Calculations with MS2 in GPAW, one candidate at a time, are used to find which of 13 crystals that contain silicon has an effective electron mass of 0.132 mₑ, within 0.020 mₑ. We start from known values. The minimum direct gap of each candidate has been calculated before, and the table shows the results.

```
candidate    structure  minimum direct gap (eV)
Rb2SiF6          Fm-3m                     7.83
CdSiAs2          I-42d                     1.19
SiSn          wurtzite                     0.64
Cs2SiF6          Fm-3m                     7.75
SiGe2SnO8          P-1                     2.22
TiSiO4            Cmmm                     1.50
SiGe          wurtzite                     1.00
SiSn       zinc blende                     1.33
SiC        zinc blende                     4.88
K2SiF6           Fm-3m                     8.09
SiC           wurtzite                     4.39
SiO2          P4_12_12                     6.04
SiGe       zinc blende                     2.52
```

Earlier calculations on crystals that contain silicon show that the effective electron mass mostly increases with the minimum direct gap. This rule, which we apply only to crystals that contain silicon, guides the choice.

1. For the first candidate, TiSiO4, we obtain an effective electron mass of 0.868 mₑ.
2. The result is above the target. The next candidate should have a smaller minimum direct gap, so we take SiSn (wurtzite) (0.64 eV) and obtain 0.139 mₑ.

This is the crystal we were looking for, so the search ends after two runs.